### Sr2TiO4 (I4/mmm): steering its volume per atom with the biaxial strain in the (110) plane

Which biaxial strain in the (110) plane brings the volume per atom of Sr2TiO4 (I4/mmm) to 14.3 Å³, give or take 0.1 Å³? Runs with PW91 in SIESTA settle it. The available runs cover -2, -1, 0, +1 and +2 % and nothing in between.

At 0 %, the first calculation yields 13.9 Å³.

So far the result is too low, and stretching a crystal usually gives it more volume. That points the search toward +1 %, where the value becomes 14.1 Å³.

Drawing a straight line through the last two points puts the target near +2.0 %. The closest setting we can use is +2 %, and it yields 14.3 Å³.

The value meets the target of 14.3 Å³ within the tolerance. The search is complete after three runs.